Our aim is a minimum direct gap of 1.15 eV for CdPbTeSe (R3m), within 0.01 eV, by choosing the biaxial strain in the (0001) plane. We find the right setting through r2SCAN calculations done with VASP. Only the following settings can be computed: 0, +1, +2 and +3 %.

We start with 0 % and obtain 1.19 eV. Too high at the first, end-of-range setting. That leaves settings on one side only. The next, +2 %, gives 1.12 eV. A straight line through the last two runs reaches the target at about +1.1 %. The nearest setting available is +1 %, which gives 1.15 eV. Since this falls within the tolerance, the search ends after three runs.

Let us collect the runs from this section in one table, keeping the order in which they were done.

| strain (%) | minimum direct gap (eV) |
|---|---|
| 0 | 1.19 |
| 2 | 1.12 |
| 1 | 1.15 |